We set out to find which of 16 crystals of space group P6_3/mmc has a maximum zone-centre phonon frequency without LO shift of 124.07 cm⁻¹, within 30.00 cm⁻¹, calculating the maximum zone-centre phonon frequency without LO shift with PET-OMAD-S in UPET for one candidate at a time.

Below, each candidate appears with its mean atomic mass, which was available from the outset.

```
candidate  mean atomic mass (u)
Ta2PC                       101
ScN                          29
InAuO2                       86
CaCuP                        45
Li2CuAs                      38
KAuTe                       121
AgSnB                        79
Sc2In                        68
InAgO2                       64
InCuO2                       53
BaAuAs                      136
V4InC3                       44
LiO                          11
CaHCl                        26
Pd2Si                        80
AlInO3                       38
```

Among crystals of space group P6_3/mmc, a higher mean atomic mass has generally gone together with a lower maximum zone-centre phonon frequency without LO shift in earlier results, so the search was steered accordingly.

Our starting point was InAuO2, for which the calculation gave 646.46 cm⁻¹. That was higher than wanted, so the search continued with KAuTe, which has a higher mean atomic mass at 121 u. Its result was 133.40 cm⁻¹. This is the crystal that was sought, so the search ended here after two runs.